# Sb2S3 (Pnma): adjusting share of Sb replaced by As to reach a set volume per atom

To find the share of Sb replaced by As at which the volume per atom of Sb2S3 (Pnma) comes to 20.968 Å³ within 0.070 Å³, we ran PBE+D3(BJ) calculations in VASP. The possible settings were 0, 12.5, 50, 87.5 and 100 %, and runs were restricted to these.

At 50 %, the first calculation gave 22.286 Å³. The value was above the target. Since the direction was not yet known, we tried 87.5 % next and got 21.122 Å³. The change was in the right direction and not large enough, so the next run went further, to 100 %, giving 20.771 Å³. Neither 87.5 % nor 100 % gave a result within the tolerance, although 20.968 Å³ lay between their results and no setting exists between them. The nearer one was 87.5 %, at 21.122 Å³. Interpolating linearly gave roughly 93 % for the target.